This page tracks a search through 12 crystals that contain oxygen for a volume per atom of 12.25 Å³ within 0.40 Å³, with each candidate calculated separately in VASP 6.6.1 at the LDA level.

The following table lists the mean atomic mass of all candidates, which is already available.

| candidate | structure | mean atomic mass (u) |
|---|---|---|
| V2O3 | R-3c | 29.98 |
| YNbSiGeO8 | I-4m2 | 34.21 |
| AlPO4 | C222_1 | 20.33 |
| Ba2TiSnO6 | Fm-3m | 53.72 |
| ZrGeO4 | R-3m | 37.98 |
| Sr2ZrRuO6 | P4/mcc | 46.35 |
| V4ZnCdO8 | F-43m | 36.40 |
| Na2Ta2S5O | I4/mmm | 58.42 |
| MgZn2O3 | Cm | 33.84 |
| BaSrZrHfO6 | F-43m | 59.07 |
| Sc2MnAlO6 | P4/mmm | 26.78 |
| BaSrCuBrO2 | R-3m | 66.73 |

The choice is guided by a pattern seen in earlier results for crystals that contain oxygen: a higher mean atomic mass mostly comes with a larger volume per atom.

1. For Sc2MnAlO6, the first candidate, the calculation yields 9.35 Å³.
2. Below target. A candidate with a higher mean atomic mass is taken: V4ZnCdO8, mean atomic mass = 36.40 u, giving 10.18 Å³.
3. Fitting a straight line through the two most recent results gives a mean atomic mass of about 60.39 u, and the nearest remaining candidate, BaSrZrHfO6 at 59.07 u, yields 13.92 Å³.
4. From a straight line through the previous two points, the target should correspond to a mean atomic mass near 48.95 u. Sr2ZrRuO6, with 46.35 u, is the closest candidate left and comes out at 12.52 Å³.

This is the crystal we were looking for, so the search ends here, after four runs.